Searching among crystals that contain strontium for a chosen bulk modulus

We want to find, among 8 crystals that contain strontium, one whose bulk modulus is 25.99 GPa to within 4.00 GPa. Each candidate is calculated in turn with MACE-MPA-0 in MACE. The table below lists the mean nearest-neighbour distance of each candidate, taken from earlier calculations.

```
candidate	structure	mean nearest-neighbour distance (Å)
BaSrHfSnO6	P4mm	2.2314
BaSrAl8	C2/m	2.8306
Sr4ScNbS8	C2/m	2.6070
Sr2RuSnO6	P4/mmm	2.1815
Ba3SrSb2	Immm	3.5637
SrLaGa8	C2/m	2.7355
SrHfRu2Si2	P4mm	2.6076
SrHfO3	P4/mbm	2.1987
```

Earlier results for crystals that contain strontium show that those with a larger mean nearest-neighbour distance mostly have a lower bulk modulus. This guides the choice of the next candidate.

1. Starting with BaSrHfSnO6, we obtain 146.22 GPa.
2. This is too high, so we turn to a crystal with a larger mean nearest-neighbour distance: BaSrAl8, with 2.8306 Å. It gives 54.70 GPa.
3. The result is too high. Following the rule of thumb, we pick Ba3SrSb2, which has a larger mean nearest-neighbour distance of 3.5637 Å, and obtain 23.21 GPa.

This is the crystal that was sought, so the search ends here.